## Searching among films with (110) faces for a chosen ionisation energy

Goal: find which of 13 films with (110) faces has an ionisation energy of 3.2 eV, within 0.1 eV. We calculate the ionisation energy one candidate at a time with PBE in GPAW.

The table lists the band gap of every candidate, taken from earlier calculations.

```
candidate        crystal structure              film  band gap (eV)
ZnO(110)               zinc blende             4.9 Å          1.497
MgSe(110)              zinc blende             6.3 Å          2.566
Cs2SnI4Br2(110)               Imm2             6.9 Å          0.912
CsTlICl(110)                  P4mm             7.0 Å          3.304
InN(110)               zinc blende            14.3 Å          0.297
HfC(110)               zinc blende            14.3 Å          0.156
InHO2(110)                  Pmn2_1            13.6 Å          1.388
SiGe(110)                     Imm2  10.3 Å, H-capped          0.748
LiCl(110)                rock salt            14.6 Å          5.167
GaCuSe2(110)                 I-42d             6.0 Å          0.773
NaLiSiH6(110)                F-43m             7.5 Å          1.677
HfSiO4(110)               I4_1/amd             4.7 Å          3.940
Ge(110)                    diamond  14.3 Å, H-capped          0.406
```

The choice follows a trend from earlier results: in films with (110) faces, the band gap and ionisation energy mostly rise together, so a larger band gap points to a higher ionisation energy.

First candidate: InN(110). Its ionisation energy comes out at 5.2 eV. The result lies above the target. Next is HfC(110), whose band gap is smaller (0.156 eV), and it yields 3.2 eV. The result meets the target of 3.2 eV, so this crystal is the answer.